Among 12 crystals that contain lithium, we seek one whose entropy at 298 K equals 21.5 J/(K·mol of atoms) within 0.7 J/(K·mol of atoms), evaluating the candidates one after another with PET-OMAD-S in UPET 0.3.1. For each candidate, the mean atomic mass is already available, as shown in the following table.

```
candidate              mean atomic mass (u)
LiCu2Si (Heusler)                        41
NaLi3Te2 (Pn-3m)                         50
KLiS (P4/nmm)                            26
LiGaSi (half-Heusler)                    35
BaLiBi (P6_3/mmc)                       118
LiAl (Fd-3m)                             17
LiGa2CuTe4 (I-4)                         90
LiMgP (half-Heusler)                     21
LiAlSi (half-Heusler)                    21
LiAlSn (half-Heusler)                    51
LiAlGe (half-Heusler)                    36
Li2AuGe (F-43m)                          71
```

Earlier results for crystals that contain lithium show that those with a higher mean atomic mass mostly have a higher entropy at 298 K, and this guided the choice of candidates.

1. Starting with KLiS, the calculated entropy at 298 K is 29.4 J/(K·mol of atoms).
2. With the result too high, the search moves to LiMgP, whose mean atomic mass of 21 u is lower, and obtains 21.9 J/(K·mol of atoms).

Its value matches the target of 21.5 J/(K·mol of atoms) within the tolerance, so this crystal is the one the search was looking for.